**Finding the biaxial strain in the (0001) plane that gives RbScO2 (P6_3/mmc) a target effective electron mass**

Calculations with r2SCAN, done in the unnamed plane-wave code, are used to find the biaxial strain in the (0001) plane at which the effective electron mass of RbScO2 (P6_3/mmc) comes to 0.625 mₑ, within a tolerance of 0.006 mₑ. For reference, the available settings are -4.5, -3, -1.5 and 0 %, and no others.

A first run is made at -4.5 %. The result is 0.578 mₑ.

Since the first run already used the outermost setting and fell short, only one side of the range is left to try. With -3 %, the value comes out at 0.605 mₑ.

A linear estimate from the last two runs puts the target near -1.9 %. The closest setting that can be used is -1.5 %, and it gives 0.636 mₑ.

Between -3 % and -1.5 %, two adjacent settings, the result passes the target of 0.625 mₑ without landing within the tolerance. The nearer one is -1.5 %, which gives 0.636 mₑ. A linear estimate places the target at about -2.0 %.